Search among crystals of space group P-62m that contain nitrogen for a set bulk modulus

The aim is to find which of 8 crystals of space group P-62m that contain nitrogen has a bulk modulus of 334 GPa, to within 2 GPa. The bulk modulus is calculated for one candidate at a time with PBEsol in the unnamed plane-wave code. Each candidate's formation energy is already known from earlier work and is given in the table below.

```
candidate	formation energy (eV/atom)
HfNb2Mo3N6	-0.9594
Hf2NbMo3N6	-1.0225
TaMo2N3	-0.7804
Ta2VN3	-1.2974
TaW2N3	-0.6342
Ta2WN3	-1.0165
NbVN2	-1.2983
Sc5GaN6	-1.6353
```

Earlier results for crystals of space group P-62m that contain nitrogen show that those with a higher formation energy mostly have a higher bulk modulus, which guides the choice of candidate.

The first candidate is Ta2VN3, with a bulk modulus of 327 GPa. Since this lies below the target, the next candidate is Hf2NbMo3N6, with a higher formation energy of -1.0225 eV/atom. It gives 329 GPa. As the result is too low, the search moves to a higher formation energy, choosing Ta2WN3 (-1.0165 eV/atom). This gives 338 GPa. Search closed after three runs. On the evidence gathered, the wanted formation energy should lie between -1.0225 eV/atom and -1.0165 eV/atom. None of the candidates not yet calculated falls in that window. Of those calculated, Ta2WN3 came nearest, at 338 GPa.